There are 13 crystals of space group I4/mcm to choose from, and the one wanted has a band gap of 1.63 eV, to within 0.10 eV. Its band gap is found by calculations with HSEsol in the unnamed code, done for one candidate after another. Before these calculations, the crystal structures were relaxed with PBEsol, which is another method.

Before the search starts, the mean atomic mass of each candidate is known. The values are given below.

\begin{tabular}{lr}
\hline
candidate & mean atomic mass (u) \\
\hline
MgHfO3 & 50.2 \\
GaAuTe2 & 130.5 \\
GaTlTe2 & 132.3 \\
InAu2 & 169.6 \\
HfPbO3 & 86.7 \\
NaGaTe2 & 87.0 \\
SrHfO3 & 62.8 \\
KAlTe2 & 80.3 \\
Au2Sn & 170.9 \\
AlAu2 & 140.3 \\
CuAu2 & 152.5 \\
KInTe2 & 102.3 \\
SrRuO3 & 47.3 \\
\hline
\end{tabular}

Among crystals of space group I4/mcm, the band gap has mostly been found to decrease as the mean atomic mass becomes higher in earlier results, so this helped decide which candidate to try next.

The first candidate is SrHfO3, and its band gap comes out as 5.69 eV.

The result lies above the target, so InAu2 is tried next, as its mean atomic mass is higher (169.6 u). It gives 0.00 eV.

The last two results give a straight line. The target lies at a mean atomic mass of about 139.0 u. Of the candidates left, AlAu2 is closest (140.3 u). It gives 0.00 eV.

The value is too low. The next choice is therefore KInTe2, which has a lower mean atomic mass of 102.3 u, and its result is 1.63 eV.

This result is close enough to the target of 1.63 eV, so the search ends with this crystal after four runs.